Among 10 crystals that contain antimony, we search for one whose mean nearest-neighbour distance is 2.524 Å within 0.020 Å. The candidates are calculated one by one with PBEsol, using VASP.

Each candidate's mean atomic mass is already available and is shown in the table.

| candidate | mean atomic mass (u) |
|---|---|
| CdSb2 (Pna2_1) | 118.64 |
| GaB3SbAs3 (R3m) | 56.08 |
| Fe2SbTe (P-6m2) | 90.26 |
| Ga3In2Sb5 (Imm2) | 104.76 |
| EuCd2SbP (P3m1) | 105.90 |
| GaBSbN (P3m1) | 54.08 |
| Ga3InSb3As (P3m1) | 95.52 |
| AlGa4In3Sb8 (Pm) | 101.53 |
| Al6Sb3As2P (P31m) | 59.00 |
| CsRbTlSbCl6 (F-43m) | 75.72 |

Among crystals that contain antimony, a higher mean atomic mass mostly goes with a larger mean nearest-neighbour distance, according to earlier results. This guided which candidate to try next. We start with EuCd2SbP, which gives 2.790 Å. Too high, so we move to a lower mean atomic mass. The candidate Fe2SbTe has 90.26 u and gives 2.532 Å. Since this crystal meets the target, we stop here.